# Which of the crystals that contain bismuth reaches the target maximum zone-centre phonon frequency without LO shift

We ask which of 12 crystals that contain bismuth has a maximum zone-centre phonon frequency without LO shift of 155.8 cm⁻¹, within 30.0 cm⁻¹, and calculate the maximum zone-centre phonon frequency without LO shift one candidate at a time with SevenNet-0 in SevenNet. We start from the mean atomic mass, which the table gives for each candidate.

| candidate | mean atomic mass (u) |
|---|---|
| CoSnBi2O6 (R3) | 69.2 |
| AlGaBi2 (P-4m2) | 128.7 |
| LiMgBi (half-Heusler) | 80.1 |
| InBi (zinc blende) | 161.9 |
| Sc4GaInBi2N8 (Cmmm) | 55.9 |
| LaAl2BiO6 (P4/mmm) | 49.8 |
| Sr2ScBiO6 (P4/mmm) | 52.5 |
| KBiO3 (R-3c) | 59.2 |
| Ge2Bi2Te5 (Cm) | 133.5 |
| TaBi2SbO8 (Cm) | 70.7 |
| NbSi2BiO8 (I-4m2) | 40.5 |
| TiAlBi2O6 (Fm-3m) | 58.9 |

Among crystals that contain bismuth, a higher mean atomic mass mostly goes with a lower maximum zone-centre phonon frequency without LO shift, according to earlier results. The search uses this to pick the next candidate.

The search starts with NbSi2BiO8 and yields 996.8 cm⁻¹. Since the value lies above the target, we choose a higher mean atomic mass and calculate InBi (161.9 u), which gives 115.9 cm⁻¹. The result falls short of the target. We therefore pick Ge2Bi2Te5, whose mean atomic mass is lower at 133.5 u, and obtain 138.6 cm⁻¹. This crystal is the one the search looks for, so it ends here.